I want to find which of 10 crystals with the cubic perovskite structure has an effective electron mass of 0.127 mₑ, within 0.020 mₑ. I calculate the effective electron mass for one candidate at a time with LDA (VWN) in FLEUR. Geometries: relaxed earlier with PBEsol, then kept fixed for these calculations.

From earlier calculations I already have the band gap of each candidate:

```
candidate	band gap (eV)
CsPbI3	1.176
CsPbCl3	1.776
BaTiO3	1.764
CsPbBr3	1.395
YAlO3	2.795
MgTiO3	1.601
CsGeBr3	0.362
CsCdBr3	0.534
SrTiO3	1.787
YBO3	3.045
```

Previous results for crystals with the cubic perovskite structure link a larger band gap with a larger effective electron mass in most cases, and I choose the next candidate with that in mind. Candidate 1 is CsGeBr3. Result: 0.082 mₑ. Too low. I moved to CsCdBr3, whose band gap is larger (0.534 eV), and got 0.131 mₑ. CsCdBr3 comes out at 0.131 mₑ, which meets the target of 0.127 mₑ.